Among 15 crystals with the rock-salt structure, we look for one whose Drude plasma energy equals 6.5 eV within 0.2 eV. FLEUR MaX-R8.1 calculates the Drude plasma energy at the PBE level for one candidate at a time. The crystal structures come from an earlier relaxation with PBEsol. Earlier calculations give the Fermi velocity of each candidate, as listed below.

| candidate | mean Fermi velocity (×10⁵ m/s) |
|---|---|
| NiH | 4.3 |
| ZrC | 5.6 |
| TaC | 9.7 |
| ZrB | 6.5 |
| LaS | 7.1 |
| YSe | 8.5 |
| LuS | 9.5 |
| TiN | 7.2 |
| NiI | 6.2 |
| TiSi | 3.5 |
| YS | 9.0 |
| NbC | 8.2 |
| ScS | 7.4 |
| HfN | 11.0 |
| ZrN | 10.3 |

Earlier results for crystals with the rock-salt structure show that a higher Fermi velocity mostly goes with a higher Drude plasma energy. This guides the choice of the next candidate. The first candidate is YS, with a Drude plasma energy of 6.9 eV. To bring the value down, we pick a crystal with a lower Fermi velocity, YSe at 8.5 ×10⁵ m/s. It gives 6.5 eV. That value meets the target, which identifies this crystal and ends the search.